## Finding the strain along [010] under uniaxial stress at which BiSBr (Pnma) reaches a target band gap

We want the strain along [010] under uniaxial stress at which BiSBr (Pnma) has a band gap of 1.840 eV, give or take 0.008 eV. To find it we run PBE+D3 calculations with GPAW. Before any of this, the structures had been relaxed with a different method, r2SCAN+D3(BJ). What we have to work with is a fixed set of settings, namely 0, +1.2, +2.4 and +3.6 %.

We start at +3.6 %, which gives 1.791 eV. An extreme setting was tried first, and its value is too low. The search therefore moves to the remaining side, starting with +1.2 %, which yields 1.894 eV. A straight line through the last two runs reaches the target at about +2.5 %. The nearest setting we can use is +2.4 %, and it gives 1.842 eV. So we have hit the target of 1.840 eV within the tolerance, and it took three runs in total.